The aim here is a volume per atom of 25.896 Å³ for Cs2CuAsBr6 (P4/mmm), to within 0.200 Å³, by adjusting the pressure. Each trial is a calculation with PBEsol in VASP. Only the following settings can be computed: 0, 1.5, 3 and 6 GPa.

A first calculation at 0 GPa yields 29.669 Å³. The value so far is too high. Since pressure lowers the volume per atom, the next setting to try is 3 GPa, on the side this points to. It gives 27.362 Å³.

A straight line through the last two runs reaches the target at about 4.9 GPa. The nearest available setting is 6 GPa, which gives 25.865 Å³. That result lies within the tolerance, and the search ends here, after three runs.